### Reaching a set volume per atom in WS2 (P6_3/mmc) by varying the biaxial strain in the (0001) plane

I looked for the biaxial strain in the (0001) plane at which the volume per atom of WS2 (P6_3/mmc) hits 17.55 Å³ (tolerance 0.02 Å³), using PBE+D3(BJ) in GPAW. Runs are only available at -0.5, 0, +0.5 and +1 %.

At +1 % the result is 17.69 Å³.

So far the result is too high. Because stretching a crystal usually gives it more volume, the setting moves to 0 %, which gives 17.40 Å³.

A straight line through the last two runs reaches the target at about +0.52 %. The nearest available setting is +0.5 %, which gives 17.54 Å³.

That is close enough, so the search stops after three runs.